Calculations with PBE in GPAW were run on one candidate at a time to find which of 13 crystals of four elements had a minimum direct gap of 2.99 eV, within 0.10 eV. The crystal structures had been relaxed with PBEsol before these calculations.

The table below gives the known mean atomic mass of each candidate.

\begin{tabular}{lrr}
\hline
candidate & structure & mean atomic mass (u) \\
\hline
MgZnCdO3 & P3m1 & 41.68 \\
LaLuAl2O6 & Fm-3m & 46.38 \\
Mg3Zn2CdS6 & P3m1 & 42.37 \\
AlGa3B2N6 & Cm & 28.48 \\
HfTiPb2O6 & Fm-3m & 73.68 \\
MgZnGa4O8 & F-43m & 35.47 \\
Cs2LiSbBr6 & P4/mmm & 87.39 \\
TaAlGe2O6 & Fm-3m & 44.92 \\
LuSc2BiO6 & P4/mmm & 56.99 \\
KYHg2Cl8 & Cm & 67.73 \\
LaYAl2O6 & Imm2 & 37.78 \\
Zr2HfTiO8 & I-4 & 44.73 \\
Cd4TeSe2S & Pmm2 & 95.91 \\
\hline
\end{tabular}

In earlier results for crystals of four elements, a smaller minimum direct gap was mostly found where the mean atomic mass was higher. This trend guided the search.

1. For the first candidate, Mg3Zn2CdS6, the calculated minimum direct gap was 2.03 eV.
2. The value was too low. The search moved to a lower mean atomic mass with AlGa3B2N6 (28.48 u), which gave 2.95 eV.

AlGa3B2N6 met the target with 2.95 eV, after two runs.